For AgCl (rock salt), the share of Cl replaced by Br is varied until the density is within 0.04 g/cm³ of 5.83 g/cm³. All runs use PBE in VASP. Calculations are available only at 0, 25, 50, 75 and 100 %.

The first run, at 100 %, gives 6.27 g/cm³.

After the first run, at a boundary setting, the value exceeded the target. The search continues on the one remaining side with 50 %, which yields 5.85 g/cm³.

This value meets the target within the tolerance, and the search is finished after two runs.